For MgF2 (rutile), a band gap of 6.998 eV is wanted, within 0.010 eV. The biaxial strain in the (001) plane that gives it is found from LDA calculations in FLEUR MaX-R8.1. For the structures, an earlier relaxation with r2SCAN was used. Calculations can be carried out at -3, -2, -1 and 0 %, and at no other settings.

A first run at 0 % gives 6.859 eV.
Too low a value was returned by the first run. That run had been made at an extreme setting. For this reason the remaining candidates all lie on one side, and −2 % is taken next. The result is 7.002 eV.
This lies within the tolerance of the target. The search is finished after two runs.